For WMoSe4 (P-6m2), the biaxial strain in the (0001) plane is sought at which the minimum direct gap equals 0.99 eV within a tolerance of 0.02 eV. The calculations are done with GFN1-xTB in tblite. Runs are possible at 0, +1.2, +2.4 and +3.6 %, and at no intermediate or other setting.

The initial calculation at 0 % yields 1.28 eV. The first run, at the extreme setting, gave a value that was too high, which leaves only one direction open. The run at +2.4 % comes next and yields 1.07 eV. A straight line through the last two runs reaches the target at about +3.3 %. The nearest available setting is +3.6 %, which gives 0.98 eV. This lies within the tolerance of the target value, and no further runs are needed.

The following table records each of the runs described above, in the order in which they were made.

| strain (%) | minimum direct gap (eV) |
|---|---|
| 0 | 1.28 |
| 2.4 | 1.07 |
| 3.6 | 0.98 |